Crystals of space group P-6m2: selection by minimum direct gap

Among 8 crystals of space group P-6m2, we look for one with a minimum direct gap of 1.91 eV ± 0.05 eV. Candidates are calculated one by one with LDA in FLEUR. The crystal structures were relaxed beforehand with r2SCAN. Known beforehand is the mean atomic mass of every candidate:

| candidate | mean atomic mass (u) |
|---|---|
| CsZnP | 76 |
| Al2CuAgO4 | 36 |
| SiGe | 50 |
| Pb4Se3S | 137 |
| InAlN2 | 42 |
| CsZnSb | 107 |
| Al2AgAuO4 | 53 |
| Y5GaN6 | 50 |

Guide: among crystals of space group P-6m2, earlier results link a higher mean atomic mass with a smaller minimum direct gap in most cases.

Pb4Se3S is calculated first and gives 1.04 eV. Too low, so next a crystal with a lower mean atomic mass: CsZnP, at 76 u. It gives 0.58 eV. Against the rule of thumb, the result for CsZnP lies further from the target. Mean atomic mass alone does not decide the outcome, and the search goes on. To raise the result, the next crystal has a lower mean atomic mass: Al2CuAgO4, 36 u, giving 1.94 eV. This matches the target of 1.91 eV, so this crystal is the one sought. The search ends after three runs.